## The biaxial strain in the (001) plane at which SiGe2SnO8 (Cmm2) reaches a target band gap

We ask at which biaxial strain in the (001) plane the band gap of SiGe2SnO8 (Cmm2) reaches 1.015 eV, within 0.020 eV. We answer this with vdW-DF-cx calculations in SIESTA. All structures had been relaxed with PBE before these calculations. Calculations are available only at -2, -1, 0, +1 and +2 %.

We start at 0 %. This gives 1.167 eV. The result lies above the target. A second run at +1 % is needed to find the direction. It yields 1.080 eV. A linear estimate places the target near +1.7 %. The closest available setting is +2 %. The run gives 1.009 eV. With this result inside the tolerance, the search stops.